The aim is to find, among 16 crystals that contain iridium, a crystal whose mean nearest-neighbour distance is 2.490 Å to within 0.020 Å. Each candidate is calculated in turn with PET-OMat-S using UPET. The mean atomic mass is already known for every candidate and is listed below.

\begin{tabular}{lr}
\hline
candidate & mean atomic mass (u) \\
\hline
AlCoNiIr (Pmmm) & 84 \\
Al3Cu2Ir (Fmm2) & 67 \\
Al3Rh2Ir (C2/m) & 80 \\
Pd5IrSi2Ge (Amm2) & 95 \\
TiTa2Co8Ir (Cm) & 89 \\
NiPdIrSi6 (Imm2) & 58 \\
Al3CoNiIr (P3m1) & 65 \\
PdIrSiGe (Pmn2\_1) & 100 \\
Lu2NiIr (Heusler) & 150 \\
PtIrGe2 (Pmn2\_1) & 133 \\
Nb4Ir3P8 (P-4m2) & 80 \\
NiIrSi (P-62m) & 93 \\
IrO2 (Pa-3) & 75 \\
Li2IrReO6 (R3) & 49 \\
Ni7IrSi4 (P-3m1) & 60 \\
CoIr2Ru (Cm) & 136 \\
\hline
\end{tabular}

Among crystals that contain iridium, earlier results indicate that a higher mean atomic mass usually goes with a larger mean nearest-neighbour distance. That trend is used to guide the search.

For the first candidate, IrO2, the calculated mean nearest-neighbour distance is 2.017 Å. The value falls short, so the next choice is CoIr2Ru, whose mean atomic mass of 136 u is higher. Its result is 2.630 Å. From a straight line through the last two points, the target should lie at a mean atomic mass of around 122 u. PtIrGe2, at 133 u, is the closest of those left and gives 2.501 Å. That matches the target of 2.490 Å, and the search ends after three runs.